Minimum direct gap of AlAs (zinc blende) as a function of biaxial strain in the (001) plane

Task: find the biaxial strain in the (001) plane at which AlAs (zinc blende) has a minimum direct gap of 2.099 eV, give or take 0.005 eV. Each run uses LDA in CP2K. The available settings are -2.25, -1.5, -0.75 and 0 %. No others can be run.

The first run is at -2.25 %. It gives 2.199 eV. Starting at an extreme setting gave a value that was too high. Only one direction is now open. The next run uses -1.5 % and returns 2.168 eV. From the last two runs, a linear estimate gives roughly +0.17 %. The closest setting we can use is 0 %. There the value is 2.097 eV. This meets the target of 2.099 eV. We stop here.